Search among 13 crystals of space group P4/mmm for a density of 6.4 g/cm³ within 0.1 g/cm³, calculating one candidate at a time with SevenNet-l3i5 in SevenNet. Mean atomic mass is known for all candidates and listed here:

| candidate | mean atomic mass (u) |
|---|---|
| Ti4Al3CoCu8 | 52.48 |
| La2ZnSiO6 | 46.73 |
| TaAlGe2O6 | 44.92 |
| LaAl2BiO6 | 49.78 |
| Zr3HfO8 | 48.35 |
| BaTaNO2 | 72.86 |
| FeCoNi6 | 58.37 |
| SrCaCu2O4 | 39.85 |
| Ba2NbAlO6 | 49.05 |
| FeNiO2 | 36.63 |
| Hf2InAuO6 | 76.48 |
| TiMnPb2O6 | 61.32 |
| Ba2TiNbO6 | 51.14 |

In earlier results for crystals of space group P4/mmm, the density is mostly higher when the mean atomic mass is higher. This is used to pick candidates.

Start with Ba2NbAlO6. Its density is 6.1 g/cm³.

The value lies below the target, and a candidate with a higher mean atomic mass is taken: Ba2TiNbO6 (51.14 u), which gives 6.2 g/cm³.

That is too low, so the next candidate has a higher mean atomic mass: Ti4Al3CoCu8, with 52.48 u. It gives 6.4 g/cm³.

This crystal meets the target of 6.4 g/cm³ within tolerance. Search ends.